The aim is to find which of 11 crystals of space group Fm-3m that contain fluorine has a lattice parameter a of 8.376 Å, within 0.050 Å. The lattice parameter a is calculated for one candidate at a time with PBEsol in VASP.

Each candidate's mean atomic mass is known in advance and is given in the following table.

```
candidate,mean atomic mass (u)
Rb2YInF6,48.86
Na2GaTlF6,43.41
CsK2AlF6,35.21
K2InTlF6,51.14
Rb2MoF6,42.32
Na3AsF6,25.79
Rb2InBiF6,60.87
SiH8N2F6,10.48
Li3AsF6,20.97
SnF3,43.93
Rb2LiInF6,40.67
```

Among crystals of space group Fm-3m that contain fluorine, a higher mean atomic mass has mostly come with a larger lattice parameter a in earlier results. The search used this to decide which candidate to try.

For the first candidate, Rb2MoF6, the result is 8.622 Å.

Because this is too high, we move to a lower mean atomic mass and calculate CsK2AlF6, whose mean atomic mass is 35.21 u. This gives 9.057 Å.

CsK2AlF6 moves the result away from the target instead of closer, so other factors besides the mean atomic mass matter. The search goes on. Since the value is too high, the next candidate is Li3AsF6, with a lower mean atomic mass of 20.97 u. Its result is 7.897 Å.

The last two results give a linear estimate of about 26.85 u for the mean atomic mass. Among the candidates left, Na3AsF6 is closest with 25.79 u, and its result is 8.387 Å.

This crystal is therefore the one the search was looking for.